A worked example: the mean nearest-neighbour distance of HfTiN (Cmmm) as a function of the biaxial strain in the (010) plane

The task: find the biaxial strain in the (010) plane at which HfTiN (Cmmm) has a mean nearest-neighbour distance of 2.1180 Å, give or take 0.0020 Å. Calculations with PBE, run in VASP 6.6.1, will answer it. Before you choose, check which settings are available. The calculations exist only for -3, -2, -1 and 0 %.

To begin, a run at 0 % yields 2.1403 Å. So far the value is too high. Since stretching a crystal usually moves its atoms apart, the next setting should lie on the side this points to, so we try -1 %. It gives 2.1292 Å. From the last two runs, a linear estimate puts the target at roughly -2.0 %. We take -2 %, the nearest available setting, and obtain 2.1182 Å. That is within the tolerance of the target, so the search is finished.

Below, each run from the steps above appears once, in the same order as in the text.

| strain (%) | mean nearest-neighbour distance (Å) |
|---|---|
| 0 | 2.1403 |
| -1 | 2.1292 |
| -2 | 2.1182 |